Finding the biaxial strain in the (0001) plane that sets the volume per atom of SiO2 (P3_221)

At what biaxial strain in the (0001) plane does the volume per atom of SiO2 (P3_221) reach 12.65 Å³, to within 0.02 Å³? We answer this with calculations using LAK in VASP 6.6.1. Runs are available at -1, -0.5, 0, +0.5 and +1 % only, so the answer must be sought among these settings.

A first calculation at -1 % yields 12.29 Å³. It is known that stretching a crystal usually gives it more volume. With the present result too low, that points us towards 0 %, and the calculation there gives 12.50 Å³.

The straight line through the last pair of points crosses the target at about +0.71 %, so the next run is at +0.5 %, the nearest setting. It yields 12.61 Å³. The last step went the right way but not far enough, so we go further, to +1 %. This gives 12.71 Å³. No available setting meets the tolerance. The target, 12.65 Å³, falls between the results at the neighbouring settings +0.5 % and +1 %, and the nearer of them is +0.5 %, giving 12.61 Å³. Interpolating linearly between the two, we would reach the target at roughly +0.70 %.

The table that follows lists each run in turn, in the order in which it was made.

```
strain (%),volume per atom (Å³)
-1,12.29
0,12.50
0.5,12.61
1,12.71
```